**Searching over share of O replaced by N for a target density of states near the Fermi level in InAuO2 (R-3m)**

For InAuO2 (R-3m), we look for the share of O replaced by N that gives a density of states near the Fermi level of 0.41 states/eV per atom (within 0.02 states/eV per atom). Calculations with LDA in SIESTA will tell us. Keep in mind where the structures come from. They were relaxed earlier with r2SCAN. Runs are possible at 0, 7.14, 12.5 and 25 %, and at no other setting.

First try: 12.5 %. This gives 0.37 states/eV per atom.

We are too low, and one point says nothing about the slope. Next we run at 0 %, and get 0.19 states/eV per atom.

Wrong direction. The next run is on the other side, at 25 %. There the value is 0.46 states/eV per atom.

The search ends without a match. Settings 12.5 % and 25 % are neighbours, and the target of 0.41 states/eV per atom falls between their results. Neither result is close enough. The nearer one is 12.5 %, at 0.37 states/eV per atom. Drawing a straight line between them, we would expect the target at about 18.1 %.